**Searching crystals of three elements for a given maximum zone-centre phonon frequency without LO shift**

So we have 12 crystals of three elements to pick from. Target maximum zone-centre phonon frequency without LO shift: 387.13 cm⁻¹, tolerance 30.00 cm⁻¹. Calculations are PET-MAD-S 1.6 in UPET, one crystal at a time.

The table lists the mean atomic mass for each candidate. We have those numbers already.

| candidate | mean atomic mass (u) |
|---|---|
| Mg2AsF (R3m) | 36 |
| MgAu4S6 (R-3m) | 91 |
| NbMoN2 (P4/mmm) | 54 |
| Mg4H7F (Amm2) | 10 |
| WSiO4 (Pnc2) | 46 |
| Li3AuI4 (I4/mmm) | 91 |
| Hf4BC3 (Pm-3m) | 95 |
| W3MoO12 (P4mm) | 52 |
| Na2AuSn (F-43m) | 90 |
| HfV4C3 (P6_3/mmc) | 52 |
| GeSn2Pb (Pmm2) | 129 |
| SnPbBi2 (P-6m2) | 186 |

Here is a useful trend. Among crystals of three elements, when the mean atomic mass is higher, the maximum zone-centre phonon frequency without LO shift is mostly lower. Earlier results show this. We follow it.

1. For HfV4C3, the maximum zone-centre phonon frequency without LO shift is 697.65 cm⁻¹. That's our starting point.
2. The value is too high, so we move to a higher mean atomic mass. We take Na2AuSn (90 u) and get 207.21 cm⁻¹.
3. Below target. Next is NbMoN2, whose mean atomic mass is lower, at 54 u. We get 367.45 cm⁻¹.

So the answer is NbMoN2, with 367.45 cm⁻¹. We needed three runs to get there.